At which biaxial strain in the (001) plane does the mean nearest-neighbour distance of Cr2FeS4 (spinel) come to 2.316 Å, within 0.001 Å? The following runs with PET-OMat-S in UPET settle this. The available settings are -1.5, -1, -0.5 and 0 %. Calculations at any other setting cannot be requested.

We start at 0 % and obtain 2.333 Å. The next run uses -1 %. It was chosen because the value so far is too high and because stretching a crystal usually moves its atoms apart. The result is 2.322 Å. Drawing a straight line through the last two results, we expect the target near -1.55 %. We run the closest available setting, -1.5 %, and get 2.316 Å. Since this is close enough to 2.316 Å, within the tolerance, no further runs are needed. The search took three runs in total.